Tuning the width of the top valence band of GaAs (zinc blende) by pressure

The task is to find the pressure at which GaAs (zinc blende) has a width of the top valence band of 4.49 eV, to within 0.07 eV. The calculations use r2SCAN in the unnamed plane-wave code. Only the settings -2, -1, 0, 2.1, 4.5, 9, 15, 22.5 and 30 GPa are available for runs.

Starting at 0 GPa gives 3.40 eV. The result falls short of the target. A second run at 4.5 GPa is needed to see the trend, and it yields 3.67 eV. The linear estimate from the last two runs is about 18.2 GPa. We use the closest setting, 15 GPa, and get 4.18 eV. A straight line through the last two runs reaches the target at about 21.4 GPa. The nearest available setting is 22.5 GPa, which gives 4.48 eV. The result lies within the tolerance, and the target of 4.49 eV is met after four runs.